**Finding the strain along [0001] under uniaxial stress that gives Mg4MnO5 (R-3m) a chosen density**

Which strain along [0001] under uniaxial stress gives Mg4MnO5 (R-3m) a density of 3.854 g/cm³, to within 0.004 g/cm³? MACE-MPA-0 runs in MACE 0.3.16 settle this. The accessible settings are limited to -1.6, -0.8, 0, +0.8 and +1.6 %.

First run: 0 %, giving 3.813 g/cm³. The result so far is too low. As stretching a crystal usually lowers its density, the search moves to -0.8 %, which yields 3.833 g/cm³.

Drawing a straight line through the last two results puts the target near -1.64 %. The run at -1.6 %, the nearest setting, gives 3.853 g/cm³. This matches the target of 3.854 g/cm³ within the tolerance, so the search ends after three runs.